The question here was which of the 15 silicon vacancies reaches a defect formation energy of 7.48 eV to within 0.30 eV. I used LDA in GPAW 26.7.0 and calculated the candidates one after the other.

From earlier calculations, I already knew the outward shift of the neighbours of each candidate. These values are listed here:

```
candidate,crystal structure,defect,mean outward shift of neighbours (Å)
SiGe,Cm,"Si vacancy (site 6 of 6), cell of 35 atoms",-0.27
Si5GeN8,Pm,"Si vacancy (site 5 of 5), cell of 27 atoms",0.08
Si5Ge,C2/m,"Si vacancy (site 3 of 5), cell of 23 atoms",-0.15
Si2Ge5C,P3m1,"Si vacancy (next to 4 Ge), −0.5% biaxial strain in the (0001) plane, cell of 31 atoms",-0.35
Si14GeSn,P-42m,"Si vacancy (site 5 of 5), cell of 31 atoms",-0.19
SiC,zinc blende,"Si vacancy, cell of 53 atoms",0.17
Si2Ge,P3m1,"Si vacancy (site 5 of 8), cell of 47 atoms",-0.53
W2MoSi5Ge,Fmm2,"Si vacancy (next to 3 Ge, 3 Mo, 2 Si and 2 W), cell of 26 atoms",-0.01
Si5Ge3,Cm,"Si vacancy (site 5 of 5), cell of 31 atoms",-0.11
SiGe4,C2/m,"Si vacancy, cell of 29 atoms",-0.35
Si2GeSn,Pmm2,"Si vacancy (next to 2 Si and 2 Sn), +2% biaxial strain in the (001) plane, cell of 31 atoms",-0.26
TiVSi4,P2/c,"Si vacancy (next to 5 Si, 2 Ti and 3 V), cell of 23 atoms",-0.06
Si3As4,P-43m,"Si vacancy, cell of 27 atoms",-0.63
SiGe6Sn,P3m1,"Si vacancy, cell of 31 atoms",-0.54
Si7Ge,R3m,"Si vacancy (site 4 of 7), cell of 31 atoms",-0.14
```

Among silicon vacancies, a larger outward shift of the neighbours mostly goes with a higher defect formation energy, according to earlier results. This helped me decide which candidate to try.

I began the search with the Si vacancy in Si3As4 and obtained 1.12 eV. Since the result was below the target, I moved to a larger outward shift of the neighbours and tried the Si vacancy in Si7Ge (-0.14 Å), which gave 3.16 eV. The value was too low. I therefore picked the Si vacancy in SiC, with a larger outward shift of the neighbours of 0.17 Å, and got 7.42 eV. I took this crystal as the answer, having made three runs.